Task: find the biaxial strain in the (0001) plane at which the in-plane stress of ScInN2 (R-3m) reaches 3.262 GPa, within 0.700 GPa. Calculations with PBEsol in VASP answer this. Runs are possible only at -1.6, -0.8, +0.8 and +1.6 %.

At +1.6 %, the first result is 6.612 GPa.

So far the result is too high, and more stretching needs more tensile stress. That points to +0.8 %, which gives 3.412 GPa. This lies within the tolerance. Done in two runs.